Among 12 crystals that contain copper, I wanted one with a minimum optical phonon frequency of 111.64 cm⁻¹, to within 3.00 cm⁻¹. The minimum optical phonon frequency was calculated with PET-OMat-S in UPET 0.3.1 for one candidate at a time.

For each candidate, the bulk modulus from earlier calculations is as follows.

```
candidate           bulk modulus (GPa)
Al5Cu3Pt2 (P4/mmm)              136.57
Al2CuRu3 (P-3m1)                203.12
InCuAu2 (P4/mmm)                103.84
NiCu2Ag (P-3m1)                 136.20
ZrCu2PbS4 (Pm)                   59.89
Al3NiCuRh (P4mm)                150.34
Cu3N (ReO3 type)                122.62
V2Cu2O7 (C2/m)                   32.35
NiCuSn (I4/mmm)                 119.33
AlCoCu (P3m1)                   132.28
CoCu (R-3m)                     168.94
CuAgSb2 (P-3m1)                  62.41
```

Among crystals that contain copper, a higher bulk modulus has mostly gone with a higher minimum optical phonon frequency in earlier results, so I let that guide which candidate to try.

1. The search starts at ZrCu2PbS4, whose minimum optical phonon frequency is 36.31 cm⁻¹.
2. To bring the value up I chose CoCu, with a higher bulk modulus (168.94 GPa). It gives 126.65 cm⁻¹.
3. Linear estimate: bulk modulus of about 150.82 GPa. Nearest candidate left: Al3NiCuRh (150.34 GPa), result 113.66 cm⁻¹.

That is close enough to 111.64 cm⁻¹, so the search ends with this crystal.